The aim here is to find, among 10 crystals of space group P-4m2, one with a maximum zone-centre phonon frequency without LO shift of 217 cm⁻¹ to within 10 cm⁻¹. Each candidate is calculated in turn using PET-MAD-S 1.6 in UPET. The bulk modulus of every candidate is already known from earlier calculations. The table below collects these values.

| candidate | bulk modulus (GPa) |
|---|---|
| GaInAs2 | 58.24 |
| ZrTiPd2Sn2 | 118.93 |
| Hg6Te5S | 40.55 |
| Cd6Te5S | 40.59 |
| GeSn2Pb | 43.17 |
| ScInN2 | 135.32 |
| MgZnO2 | 133.72 |
| TaW7 | 232.11 |
| Ba2CdSe2F2 | 46.12 |
| Zn6Te5S | 50.42 |

Among crystals of space group P-4m2, earlier results indicate that the bulk modulus and the maximum zone-centre phonon frequency without LO shift tend to rise together. This is used to guide the choice. Our first calculation, for MgZnO2, yields 544 cm⁻¹. Too high, so a lower bulk modulus is called for. The next choice is Hg6Te5S, at 40.55 GPa, and it yields 203 cm⁻¹. A linear estimate through the two most recent results gives a bulk modulus of about 44.38 GPa. Of the candidates still available, GeSn2Pb lies nearest at 43.17 GPa, and its result is 210 cm⁻¹. So this crystal is the one sought, found in three runs.